The task is to find, among 15 crystals with the Heusler structure, one with a maximum zone-centre phonon frequency without LO shift of 207.5 cm⁻¹ (within 6.0 cm⁻¹). Candidates are calculated one by one using PBEsol in Quantum ESPRESSO.

Earlier calculations give the volume per atom for each candidate:

| candidate | volume per atom (Å³) |
|---|---|
| ScAlCu2 | 14.316 |
| TaInNi2 | 14.154 |
| ScAlAu2 | 17.186 |
| ScInCu2 | 15.688 |
| VGaNi2 | 11.703 |
| PtWGe2 | 14.873 |
| HfInAu2 | 18.665 |
| MgZnCd2 | 18.865 |
| ScGaCu2 | 14.098 |
| VAlFe2 | 11.201 |
| TiGaNi2 | 12.264 |
| Co2NiGe | 10.925 |
| Cs2HgTe | 42.322 |
| ScNi2Sn | 14.703 |
| CuRh2Sn | 14.377 |

Among crystals with the Heusler structure, a larger volume per atom has mostly gone with a lower maximum zone-centre phonon frequency without LO shift in earlier results. That guides the choice here.

1. The first candidate is VGaNi2. Its maximum zone-centre phonon frequency without LO shift comes out at 225.8 cm⁻¹.
2. That is too high, so next is a crystal with a larger volume per atom. This is ScGaCu2, at 14.098 Å³, and it gives 265.1 cm⁻¹.
3. The result for ScGaCu2 moved away from the target, against the rule of thumb. So the volume per atom is not all that counts. Since the result is too high, we turn to MgZnCd2, which has a larger volume per atom (18.865 Å³). It gives 204.0 cm⁻¹.

This is the one. No further candidates are needed.